Which of 10 crystals of space group P-43m has a band gap of 3.6 eV, within 0.1 eV? We calculate the band gap of one candidate at a time with PBE+D3(BJ) in VASP.

Earlier work has calculated the mean nearest-neighbour distance for all candidates. The table lists them.

```
candidate	mean nearest-neighbour distance (Å)
AlGa3Sb4	2.6566
Al4Sb3As	2.5618
Ga4Sb3As	2.5612
Al3GaSb4	2.6627
Ga4As3P	2.4105
InB3N4	1.7077
In4Sb3As	2.7409
Ga4Sb3P	2.5082
AlB3N4	1.6364
MgCd3O4	2.0691
```

In earlier results for crystals of space group P-43m, candidates whose mean nearest-neighbour distance is larger mostly have a band gap that is smaller. This guides which one the search tries. The first candidate is Al3GaSb4, and its band gap comes out at 0.5 eV. That is too low, so we pick a crystal with a smaller mean nearest-neighbour distance: AlB3N4, with 1.6364 Å. It gives 3.6 eV. With 3.6 eV, AlB3N4 hits the target of 3.6 eV. The search takes two runs.